Goal: a minimum direct gap of 1.48 eV for Ag2S (Cmcm), within 0.01 eV, by adjusting the biaxial strain in the (001) plane. Calculations: SCAN, VASP. Before these calculations, the structures had been relaxed with PBEsol. The only settings available for runs are -2.4, -1.6, -0.8 and 0 %.

First run: 0 %, result 1.38 eV.

Since the starting setting was already an extreme one and the result was too low, I could only move in one direction. The next run, with -1.6 %, gives 1.47 eV. The target of 1.48 eV is met within the tolerance, and the search stops.